Target: an ionisation energy of 5.65 eV for InTe (single layer), within 0.01 eV. To get there, the share of In replaced by Ga is changed and each run is calculated in the unnamed plane-wave code with r2SCAN. Runs can be done only at 0, 50, 75 and 100 %.

Starting at 100 %, the calculation gives 5.49 eV. Too low on the first run, which already used an extreme setting. The remaining choices all lie on one side. Trying 75 %: 5.55 eV.

On a linear estimate the target lies at about 33 %. The closest setting that can be run is 50 %: 5.56 eV. Not yet at the target, though the trend is right. At 0 % the result is 5.65 eV. This meets the target of 5.65 eV. Search ends.

Each run from the steps above appears here in sequence.

```
share replaced (%)  ionisation energy (eV)
100                                   5.49
75                                    5.55
50                                    5.56
0                                     5.65
```